Lattice thermal conductivity at 300 K of crystals of space group Pmmm that contain oxygen: search for a target value

Among 8 crystals of space group Pmmm that contain oxygen, one with a lattice thermal conductivity at 300 K of 37.87 W/(m K), to within 0.90 W/(m K), is sought. Each candidate is calculated in turn with r2SCAN in the unnamed plane-wave code. Below, each candidate is listed with its known mean atomic mass.

```json
[
  {"candidate": "TiGe3O8", "mean atomic mass (u)": 32.8},
  {"candidate": "SiGe3O8", "mean atomic mass (u)": 31.2},
  {"candidate": "Ge3SnO8", "mean atomic mass (u)": 38.7},
  {"candidate": "GeSn3O8", "mean atomic mass (u)": 46.4},
  {"candidate": "SiGeO4", "mean atomic mass (u)": 27.5},
  {"candidate": "Si3GeO8", "mean atomic mass (u)": 23.7},
  {"candidate": "Hf3GeO8", "mean atomic mass (u)": 61.3},
  {"candidate": "GeSnO4", "mean atomic mass (u)": 42.6}
]
```

Among crystals of space group Pmmm that contain oxygen, a higher mean atomic mass has mostly gone with a lower lattice thermal conductivity at 300 K in earlier results. The search uses this to pick the next candidate.

1. A first calculation for Hf3GeO8 yields 10.90 W/(m K).
2. The target lies above this value, so Ge3SnO8, at a lower mean atomic mass of 38.7 u, is calculated next: 24.94 W/(m K).
3. The result falls short of the target. SiGeO4, whose mean atomic mass is lower at 27.5 u, follows and gives 37.49 W/(m K).

This is the crystal that was looked for, and the search ends.